# Screening crystals that contain indium by longitudinal speed of sound

We look for a longitudinal speed of sound of 3.1 km/s, within 0.2 km/s, among 13 crystals that contain indium. One crystal is calculated at a time. The method is PET-OMAD-S, and the program is UPET 0.3.1.

The mean atomic masses of all candidates are known in advance. They are shown below.

```
candidate           mean atomic mass (u)
LaIn2N3 (P-3m1)                       68
InCuTe2 (C2/m)                       108
Al2InAs2N (I-4m2)                     55
Al2GaIn3Sb6 (P3m1)                   100
AlIn2Sb3 (I-4m2)                     104
AlGa2In3Sb6 (P1)                     103
KInBr2 (P-3m1)                        78
Li3In2CoO6 (C2/m)                     34
In3Ag3SnSb (Pm)                      114
ScGaInN3 (P2_1/m)                     45
InP (wurtzite)                        73
InAlN2 (Pmc2_1)                       42
InAgTeSe (P1)                        107
```

Earlier results for crystals that contain indium show a trend. Those with a higher mean atomic mass mostly have a lower longitudinal speed of sound. This trend guides the choice of candidates.

For InAgTeSe, the first candidate, the longitudinal speed of sound is 3.5 km/s.

This lies above the target. Next is In3Ag3SnSb, whose mean atomic mass is higher, at 114 u. Its result is 3.0 km/s.

The search is complete after two runs. This crystal meets the target.